Locating the share of Cd replaced by Hg that yields a desired longitudinal speed of sound for Cd8Te6SeS (Pmm2)

The aim is a longitudinal speed of sound of 2.6 km/s (tolerance 0.1 km/s) for Cd8Te6SeS (Pmm2), to be reached by varying the share of Cd replaced by Hg. Calculations use MACE-MPA-0+D3(BJ) in MACE. Calculations are available only at 0, 37.5, 50 and 100 %.

Starting from 37.5 %, the calculation gives 3.0 km/s. With the result above the target and only one point available, a run at 0 % tests the direction. It returns 3.2 km/s. Since the value moved away from the target, the search turns to 50 %, which returns 2.9 km/s. Linear estimation from the two latest runs gives about 100 %. The nearest available setting is 100 %, which returns 2.6 km/s. The search is complete after four runs, since this value matches the target within the tolerance.